### Tuning the pressure of Lu (Pm-3m): a search over volume per atom

At which volume per atom does the pressure of Lu (Pm-3m) come to −3.8 GPa, within 0.2 GPa? Calculations with LDA, run in VASP, are used to find out. The settings open to calculation are limited to 24.993, 26.129, 27.146, 29.537, 31.809 and 32.855 Å³.

The initial calculation, at 24.993 Å³, returns 5.5 GPa. At this stage the result is too high. It is known that a smaller volume means a higher pressure, so the search moved to 27.146 Å³, which gave 0.2 GPa. A linear estimate from the last two runs puts the target at roughly 28.8 Å³. The closest setting available is 29.537 Å³, and it gives −1.1 GPa. The last two runs, joined by a straight line, reach the target at approximately 34.5 Å³. The next run is therefore at 32.855 Å³, which gives −4.2 GPa. With the target between the values found at 29.537 Å³ and 32.855 Å³, the next run is made at 31.809 Å³, giving −3.2 GPa. No setting meets the tolerance. The target of −3.8 GPa lies between the results for the neighbouring settings 31.809 Å³ and 32.855 Å³, but neither is close enough. The nearer is 32.855 Å³, with −4.2 GPa, and a straight line between the two results reaches the target at about 32.4 Å³.